Choice of the biaxial strain in the (001) plane for a prescribed mean nearest-neighbour distance of Zn10TeSe8S (Cm)

We determine the biaxial strain in the (001) plane at which the mean nearest-neighbour distance of Zn10TeSe8S (Cm) reaches 2.4373 Å within 0.0020 Å, using Stillinger-Weber calculations in LAMMPS. Calculations are available only at the following settings: -3, -2, -1 and 0 %.

An initial run at 0 % gives 2.4444 Å. It is known that stretching a crystal usually moves its atoms apart. As the value so far is too high, the search moves to -1 %, which gives 2.4364 Å. As this is within tolerance of the target value, no further runs are needed. An interpolated value of about -0.89 % corresponds to exactly 2.4373 Å.